At which strain along [100] under uniaxial stress does the volume per atom of NaAgH2O2 (P2_12_12) reach 10.721 Å³, within 0.006 Å³? PBEsol calculations in VASP are used to find out. Runs are restricted to 0, +1, +2 and +3 %, with no intermediate settings possible.

The search begins at 0 %, with a result of 10.650 Å³. Because stretching a crystal usually gives it more volume, a value that is too low points to +2 % as the next setting. That run gives 10.723 Å³. With the result this close to 10.721 Å³, within the tolerance, no further runs are needed. The search took two runs. Interpolation between the runs puts the exact value of 10.721 Å³ at about +1.95 %.